The aim is to find, among 11 crystals that contain aluminium, one with an estimated Vickers hardness of 6.1 GPa, within 0.3 GPa. Candidates are calculated one after another with MACE-MPA-0 in MACE 0.3.16. For each candidate, the formation energy is already known from previous calculations. The table lists these values.

```
candidate	structure	formation energy (eV/atom)
Al4InSb5	R3m	-0.147
Al3SbAsP	Pmm2	-0.393
AlP	wurtzite	-0.628
Al2In6Sb5As3	C2	-0.176
Al4As2PN	Cm	-0.558
Al2Ga2Sb3As	Pm	-0.206
AlGa3Sb3As	P3m1	-0.193
Al3Ga2AsN4	Imm2	-0.783
Al3P2N	P3m1	-0.647
Al4Ga2SbAs4P	C222	-0.395
AlGa4InN6	Cm	-0.568
```

Earlier results for crystals that contain aluminium show that those with a higher formation energy mostly have a lower estimated Vickers hardness. This guides the choice of the next candidate.

AlGa3Sb3As is calculated first. The result is 4.0 GPa. The result is below the target. A crystal with a lower formation energy is next, Al4Ga2SbAs4P at -0.395 eV/atom, and it gives 5.3 GPa. Joining the last two results by a straight line suggests a formation energy of about -0.519 eV/atom. Al4As2PN, at -0.558 eV/atom, is the nearest remaining candidate and gives 4.7 GPa. The rule of thumb fails for Al4As2PN, whose result moved away from the target. The formation energy is only part of the picture. The search goes on. Since the value is too low, Al3P2N is chosen next for its lower formation energy, -0.647 eV/atom. It gives 5.9 GPa. The target of 6.1 GPa is met by Al3P2N, at 5.9 GPa. That took four runs.